Here 10 crystals that contain lithium are screened for a band gap of 1.81 eV, within 0.10 eV. The band gap of each candidate is computed separately with optB88-vdW in CP2K. The crystal structures had been relaxed with PBEsol before these calculations. The mean atomic mass of each candidate is already known and listed below.

| candidate | mean atomic mass (u) |
|---|---|
| LiBiTeSe (Pmn2_1) | 105.6 |
| Li2CO3 (C2/c) | 12.3 |
| Li6H5F (C2/m) | 5.5 |
| LiInO2 (P4_12_12) | 38.4 |
| LiGaO2 (P4_12_12) | 27.2 |
| LiAlO2 (P4_12_12) | 16.5 |
| KLi4NbO5 (P-1) | 21.8 |
| Li2SnO3 (Cmc2_1) | 30.1 |
| NaLiNb2O6 (R3) | 31.2 |
| Li9P2N (R-3m) | 11.5 |

Earlier results for crystals that contain lithium point to a relation between mean atomic mass and band gap. A higher mean atomic mass mostly comes with a smaller band gap. The search is guided by this relation.

Li2CO3 is calculated first. The result is 5.14 eV. Since the result lies above the target, a crystal with a higher mean atomic mass is taken next: LiBiTeSe, at 105.6 u, which gives 0.70 eV. Being below the target, this calls for a candidate with a lower mean atomic mass. LiInO2, at 38.4 u, gives 1.80 eV. This crystal is therefore the one that was sought.